### Search among crystals of space group Cm that contain antimony for a given density

Question: which of 10 crystals of space group Cm that contain antimony has a density of 9.1 g/cm³, within 0.2 g/cm³? The density is calculated with PET-MAD-S 1.6 in UPET, one candidate at a time.

Candidates and their known mean atomic mass:

```
candidate     mean atomic mass (u)
Ge2Sb2Te5                      114
Ga2SbN                          69
Al5In2Sb6As                     84
Al5In2SbAsP5                    51
Ga7Sb3P4                        70
TaNb3Sb2As2                    107
MgGe2SnSb4                      97
La2Ga3Ir2Sb3                   124
AlGaSbP                         62
AlGa4Sb4P                       82
```

The selection uses a trend seen in earlier results for crystals of space group Cm that contain antimony: a higher mean atomic mass mostly comes with a higher density.

Starting with Al5In2Sb6As gives 4.6 g/cm³. This is too low, so a crystal with a higher mean atomic mass is next: La2Ga3Ir2Sb3, with a mean atomic mass of 124 u. It gives 9.0 g/cm³. With a deviation from 9.1 g/cm³ inside the tolerance, this crystal is the one sought.